Here the question is which crystal among 12 crystals of space group Cm reaches a volume per atom of 10.298 Å³, within 0.700 Å³. We calculate the volume per atom candidate by candidate with PBE in SIESTA.

To guide the choice, the table below lists the mean atomic mass of each candidate, which is already known.

| candidate | mean atomic mass (u) |
|---|---|
| Al3GaSb3P | 68 |
| ZrTa2Co8Ir | 93 |
| ZrHf2SiO8 | 50 |
| ScGa2In3N6 | 51 |
| Al3GaSb3As | 74 |
| Al5Ni2Pt2Ir | 83 |
| HfTa2PbSe8 | 115 |
| Al3Ga2InP2N4 | 38 |
| ScAl2GaO6 | 26 |
| ScGa3O6 | 35 |
| ScAl2GaSiO8 | 25 |
| HfTiV2O8 | 38 |

Earlier results for crystals of space group Cm show that those with a higher mean atomic mass mostly have a larger volume per atom, and we use this to guide the choice of candidates.

1. We begin the search with ScGa2In3N6, obtaining a volume per atom of 14.581 Å³.
2. Because the value is above the target, we look for a lower mean atomic mass and take ScGa3O6 (35 u). Its result is 11.087 Å³.
3. From the last two results, a linear estimate gives a mean atomic mass of roughly 31 u. Among the candidates left, ScAl2GaO6 is nearest with 26 u. The result is 11.001 Å³.
4. Too high. A crystal with a lower mean atomic mass should bring us closer, so we try ScAl2GaSiO8 with 25 u, which gives 10.250 Å³.

That makes this crystal the one sought, and no further candidates need to be checked.